Screening crystals that contain arsenic by band gap

We want a crystal among 10 crystals that contain arsenic whose band gap is 0.226 eV to within 0.050 eV. Each candidate is calculated separately with PBE in Quantum ESPRESSO. Before these calculations, the structures were relaxed with r2SCAN.

Known values of mean atomic mass for all candidates:

```
candidate     structure  mean atomic mass (u)
In3SbAsP             Cm                    95
CuAsO              Pnma                    51
TaAs           wurtzite                   128
NaAsIN              R3m                    60
CaSbAsO6           P312                    37
Al2BAs3            P3m1                    48
InAs        zinc blende                    95
NaAsNCl             R3m                    37
ZnGeAs2           I-42d                    72
Mg4PbAs2P2       P4/mmm                    57
```

Among crystals that contain arsenic, a higher mean atomic mass has mostly gone with a smaller band gap in earlier results, and the search uses this.

We begin with Mg4PbAs2P2. Its band gap comes out as 0.000 eV. Since the value falls short of the target, we pick CuAsO, with a lower mean atomic mass of 51 u. Its result is 0.000 eV. To raise the value, the next choice has a lower mean atomic mass: Al2BAs3, with 48 u, giving 0.248 eV. This is the crystal the search was looking for. It took three runs.